Strain along [11-20] under uniaxial stress as a means to set the volume per atom of HgCdTe2 (P3m1)

Using the unnamed code with PBEsol, we search for the strain along [11-20] under uniaxial stress that brings the volume per atom of HgCdTe2 (P3m1) to 34.391 Å³ within 0.010 Å³. Calculations are available only at -0.5, 0, +0.5 and +1 %.

A first calculation at 0 % yields 34.366 Å³. With the value too low, the next step follows from physics: stretching a crystal usually gives it more volume. Hence +1 %, giving 34.464 Å³. The target falls between 0 % and +1 %. The intermediate setting +0.5 % gives 34.414 Å³. No available setting reaches the target of 34.391 Å³ within tolerance. The results for the neighbours 0 % and +0.5 % lie on either side, with +0.5 % closest at 34.414 Å³. A straight line between them meets the target at about +0.26 %.